Finding the biaxial strain in the (001) plane that gives PbSe (rock salt) a target volume per atom

Here we search for the biaxial strain in the (001) plane that brings the volume per atom of PbSe (rock salt) to 26.23 Å³ within 0.06 Å³, using LDA in CP2K. Our choice is restricted to -2.4, -1.6, -0.8 and 0 %, because these are the only settings at which a run can be done.

The first run, at 0 %, gives 27.04 Å³. At this point the value is too high. Recall that stretching a crystal usually gives it more volume. Following this, we move to -0.8 %, which gives 26.63 Å³. From the last two runs, a straight line suggests -1.58 %. We take the nearest available setting, -1.6 %, and obtain 26.24 Å³. That is within the tolerance, and the search ends here.